Searching over the pressure for a chosen density of ZrSiO4 (I4_1/amd)

Using r2SCAN in the unnamed code, I searched for the pressure at which ZrSiO4 (I4_1/amd) has a density of 4.77 g/cm³, within 0.06 g/cm³. Settings other than -1, 0, 7, 15, 30, 50 and 100 GPa could not be run, so only those values are covered.

First try: 0 GPa, which gives 4.63 g/cm³.
Here the physics helps: pressure raises the density. With the current value too low, the search moves to 15 GPa, giving 4.91 g/cm³.
A straight line through the last two runs reaches the target at about 7.5 GPa. The nearest available setting is 7 GPa, which gives 4.77 g/cm³.
That is within tolerance of the target, so the search stops here.